We search 12 films with (100) faces for an ionisation energy of 3.538 eV, within 0.080 eV. Each candidate is calculated in turn with PBE in VASP.

Earlier calculations provide the mean nearest-neighbour distance for each candidate, as listed in the table.

| candidate | crystal structure | film | mean nearest-neighbour distance (Å) |
|---|---|---|---|
| YTaO4(100) | I-4m2 | 6.0 Å | 1.98 |
| InAuAsCl(100) | Pmn2_1 | 4.1 Å | 2.52 |
| CdSb2(100) | Pna2_1 | 17.0 Å | 2.83 |
| TiBrCl(100) | P4/nmm | 4.6 Å | 2.57 |
| Al2InAs2P(100) | Imm2 | 8.2 Å | 2.45 |
| CsClO3(100) | Pmn2_1 | 6.6 Å | 1.84 |
| Zn2CdS3(100) | Cmc2_1 | 17.8 Å | 2.36 |
| Ag3BrCl2(100) | Immm | 4.0 Å | 2.51 |
| Al2Ga3Sb2As3(100) | I-4m2 | 4.2 Å | 2.48 |
| HfO2(100) | P4_2/mnm | 7.3 Å | 2.01 |
| Al2GaSb2As(100) | Imm2 | 8.6 Å | 2.55 |
| Ga5SbP4(100) | Imm2 | 8.0 Å | 2.39 |

Earlier work on films with (100) faces shows a trend. A larger mean nearest-neighbour distance mostly comes with a lower ionisation energy. The next candidate is chosen with this in mind.

First comes InAuAsCl(100). Its result is 5.658 eV. This is too high. So a crystal with a larger mean nearest-neighbour distance is next: TiBrCl(100), with a mean nearest-neighbour distance of 2.57 Å. It gives 3.526 eV. The crystal matches the target within the tolerance. The search ends.